Here we look for the pressure at which the density of TiWO4 (Pmn2_1) equals 7.559 g/cm³, within 0.010 g/cm³, based on r2SCAN calculations in VASP. Runs are available only at the following settings: 0, 2, 4, 6 and 8 GPa.

At 0 GPa, the starting point, the result is 7.537 g/cm³. Going to 2 GPa is the natural next step, because the value is too low and pressure raises the density. The run at 2 GPa gives 7.596 g/cm³. Between 0 GPa and 2 GPa there is no available setting, and neither of them comes within the tolerance of the target. The target, 7.559 g/cm³, still lies between their two results. The closer of the pair is 0 GPa, at 7.537 g/cm³, and a straight-line estimate places the target at about 0.7 GPa.